**Finding the pressure that gives CsKICl (P4/mmm) a chosen minimum direct gap**

This protocol describes a search for the pressure at which the minimum direct gap of CsKICl (P4/mmm) equals 4.005 eV within 0.005 eV. All runs use PBEsol in GPAW. For this question, only the settings 0, 0.5, 1 and 2 GPa are open to us in the runs.

We begin with 0 GPa, which yields 3.948 eV.

The first run used a setting at one end of the available range, and its result came out too low. Only settings on one side are left to try, so the next run uses 1 GPa. It gives 4.004 eV.

The result is within the tolerance, which completes the search. In total we made two runs.